The task is to find, among 8 sheets that contain chlorine, one whose ionisation energy is 5.35 eV within 0.06 eV. Calculations use LDA in SIESTA, one crystal at a time. Structural relaxation used a different method, PBE+D3(BJ). The table lists the band gap of every candidate, taken from earlier calculations.

```
candidate             form  band gap (eV)
NbS2Cl2           2 layers          1.421
Re3Se4Cl          2 layers          1.104
MgZnCl4           2 layers          4.810
Li2ReCl6      single layer          0.763
Zr2TiSnN4Cl4  single layer          1.285
CuTe2Cl           2 layers          0.646
Re3S4Cl           2 layers          1.309
ZrCl2             2 layers          0.876
```

The choice is guided by earlier results for sheets that contain chlorine: where the band gap is larger, the ionisation energy is mostly higher as well.

For Re3Se4Cl, the first candidate, the result is 6.42 eV.

That is too high, so a crystal with a smaller band gap is next: CuTe2Cl, at 0.646 eV. It gives 5.32 eV.

The match to 5.35 eV identifies this crystal as the one sought. Two runs were made in all.